Selecting one of the films that contain cadmium by its work function

Which of 10 films that contain cadmium has a work function of 3.981 eV, within 0.050 eV? To answer this, I calculated the work function of one candidate after another with r2SCAN in the unnamed code.

Each candidate's mean nearest-neighbour distance was already available from earlier calculations. I list them here.

| candidate | crystal structure | film | mean nearest-neighbour distance (Å) |
|---|---|---|---|
| ThCd2(11-20) | P6/mmm | 7.5 Å | 3.0904 |
| Li5Cd2(110) | – | 11 Å, Cd at the surface | 2.8710 |
| CdCN2(10-10) | R-3m | 4.1 Å | 1.4720 |
| ThLa2Cd6(11-20) | – | 8 Å, La at the surface | 3.0368 |
| Cd2TeSe(110) | – | 8 Å, Te at the surface | 2.7906 |
| Hf2GaCd(110) | – | 9 Å, Ga at the surface | 2.9577 |
| CdSe(110) | rock salt | 9.9 Å | 2.7479 |
| Cd4TeS3(11-20) | R-3m | 5.8 Å | 2.7080 |
| MnZn2CdO4(110) | – | 9 Å, Mn at the surface | 2.1132 |
| CdGeAsP(11-20) | R3m | 6.1 Å | 2.4103 |

Earlier results for films that contain cadmium show that those with a larger mean nearest-neighbour distance mostly have a smaller work function. I used this to guide the choice of the next candidate. For the first candidate, Cd2TeSe(110), the calculation gives 4.758 eV. To bring the result down, I turned to ThCd2(11-20), which has a larger mean nearest-neighbour distance of 3.0904 Å. Its result is 3.999 eV. With this result, the crystal meets the target value 3.981 eV, and no further candidates were needed.